### Finding the biaxial strain in the (111) plane that gives ZnS (zinc blende) a chosen mean nearest-neighbour distance

The mean nearest-neighbour distance of ZnS (zinc blende) is to reach 2.3605 Å within 0.0004 Å. The biaxial strain in the (111) plane needed is found by calculations with PET-OMat-S in UPET 0.3.1. The available settings are limited to -1, -0.5, 0, +0.5 and +1 %.

The first run, at -0.5 %, gives 2.3520 Å. The value so far is too low. Since stretching a crystal usually moves its atoms apart, the next setting is +0.5 %, which gives 2.3595 Å.

Moving further the same way, to +1 %, gives 2.3606 Å. That matches 2.3605 Å within tolerance, and the search stops here, after three runs.